Searching crystals that contain silicon for a target band gap

This search asks which of 11 crystals that contain silicon has a band gap of 2.26 eV, within 0.09 eV. We calculate the band gap with GFN1-xTB in tblite, one candidate at a time. We already know the mean atomic mass of every candidate, as the following table shows.

| candidate | mean atomic mass (u) |
|---|---|
| Si2GeN4 (R3m) | 26.40 |
| HfSi5C6 (Pm) | 32.58 |
| Si7SnC8 (Cm) | 25.71 |
| TaSi5Ge6 (P-4m2) | 63.10 |
| Si16Ge2SnPb (Pm) | 46.03 |
| Si3Ge4Sn (Cc) | 61.69 |
| Si4PbC5 (I-4m2) | 37.96 |
| Si12SnPbC2 (R3m) | 42.93 |
| TaSi3Ge2C2 (P3m1) | 54.31 |
| Si5Ge3 (R3m) | 44.79 |
| Si4SnC3 (Cm) | 33.39 |

For crystals that contain silicon, earlier results link a higher mean atomic mass to a smaller band gap in most cases, and the choice of the next candidate follows this trend.

First, we calculate Si4SnC3 and obtain 0.00 eV. The result falls short of the target. We pick Si7SnC8, with a lower mean atomic mass of 25.71 u, and obtain 2.22 eV. This is the crystal the search looks for, so the search stops.